**Pressure as a handle on the density of FeS2 (Pnnm)**

Here's a search for the pressure at which FeS2 (Pnnm) has a density of 5.05 g/cm³ (tolerance 0.01 g/cm³). All runs are PBEsol, done in the unnamed plane-wave code. Only -2, -1, 0, 0.3, 0.7, 1.5, 3, 5, 7.5 and 10 GPa are available as settings for the runs, so intermediate values can't be checked directly.

Starting at 0 GPa, the result is 5.11 g/cm³. The current value is too high, and pressure raises the density. That makes -1 GPa the sensible next step. It gave 5.08 g/cm³. A straight-line fit to the last two runs points to about -2.00 GPa. The nearest setting is -2 GPa, with a result of 5.05 g/cm³. That's within the tolerance, so the search is done.